Sought: the biaxial strain in the (110) plane at which AlP (zinc blende) has a density of 2.364 g/cm³, within 0.005 g/cm³. Calculated with PBE in GPAW. No settings other than -3, -2, -1 and 0 % are available for runs.

Starting at 0 % gives 2.299 g/cm³. The current value is too low. It is known that stretching a crystal usually lowers its density. The next setting is therefore −1 %, giving 2.331 g/cm³. Taking the last two runs as a straight line, the target falls at about −2.0 %. The closest setting available, −2 %, yields 2.362 g/cm³. This meets the target within the tolerance. The search ends after three runs.

The table below gives every run in order of execution.

```
strain (%),density (g/cm³)
0,2.299
-1,2.331
-2,2.362
```